Finding the biaxial strain in the (0001) plane that gives BaNaVF6 (P312) the wanted volume per atom

The task was to determine the biaxial strain in the (0001) plane that brings the volume per atom of BaNaVF6 (P312) to 16.242 Å³ within 0.010 Å³. I used r2SCAN in VASP for this. The calculations can only be carried out at -1, -0.5, 0, +0.5 and +1 %, so the answer is limited to these settings.

At 0 %, the first calculation gave 16.304 Å³. With the result too high, I relied on the fact that stretching a crystal usually gives it more volume. That points towards -1 %, which gave 16.178 Å³. A linear estimate based on the last two runs gives about -0.49 %, so I took the nearest available setting, -0.5 %. It gave 16.242 Å³. As this is within the tolerance, no further runs were needed. The search took three runs in total.